Using PBEsol in GPAW 26.7.0, we calculate the density of states near the Fermi level of 8 crystals of space group Fddd one by one until a value of 0.36 states/eV per atom, within 0.01 states/eV per atom, is found.

The volume per atom of each candidate is known from earlier calculations and is listed below.

| candidate | volume per atom (Å³) |
|---|---|
| ZrGe2 | 17.585 |
| HfSi2 | 15.815 |
| ZrSi2 | 16.205 |
| TaGe2 | 15.941 |
| TiSi2 | 13.848 |
| HfGe2 | 17.275 |
| VSi2 | 12.550 |
| TiGe2 | 15.506 |

For crystals of space group Fddd, earlier results indicate that the density of states near the Fermi level is mostly lower where the volume per atom is larger. This trend guides the search.

The first candidate is ZrGe2, with a calculated density of states near the Fermi level of 0.33 states/eV per atom.

This is below the target, so a crystal with a smaller volume per atom is next: ZrSi2, with 16.205 Å³. It gives 0.34 states/eV per atom.

The linear estimate from the last two results places the target near a volume per atom of 13.445 Å³. The closest remaining candidate is TiSi2, at 13.848 Å³, which yields 0.36 states/eV per atom.

The search is thus complete after three runs, with this crystal as the result.